## On the strain along [001] under uniaxial stress needed for a given density in PbSO3 (P2_1/m)

Which strain along [001] under uniaxial stress gives PbSO3 (P2_1/m) a density of 6.591 g/cm³, within 0.007 g/cm³, is determined here by calculations with PBEsol in Quantum ESPRESSO 7.5. Runs could be performed at -2, -1, 0, +1 and +2 % and at no other settings.

A first calculation at 0 % gives 6.605 g/cm³. Here the value was too high, and stretching a crystal usually lowers its density. The next setting chosen on that basis was +1 %, giving 6.569 g/cm³. Between 0 % and +1 %, which are neighbours among the available settings, the target of 6.591 g/cm³ is crossed, yet both results miss the tolerance. Of these, 0 % comes closest at 6.605 g/cm³. Linear interpolation places the target near +0.4 %.